Minimum direct gap of MgSiN2 (Pna2_1) as a function of thickness of a film with (010) faces

I ran HSE06 in VASP to find the thickness of a film with (010) faces at which MgSiN2 (Pna2_1) reaches a minimum direct gap of 4.47 eV. The tolerance was 0.01 eV. The geometries come from an earlier relaxation with PBE. That is not the method behind the values here. Any run would have to use one of 6.5, 9.7, 13 and 16.2 Å.

The first run, at 9.7 Å, gives 4.35 eV. This is too low. I needed a second point to see the direction. At 6.5 Å I get 4.23 eV. The result moved away from the target. The next run, at 13 Å on the other side, gives 4.44 eV. The last step helped, but not enough. 16.2 Å, further along, gives 4.48 eV. That is within the tolerance, so the search stops here.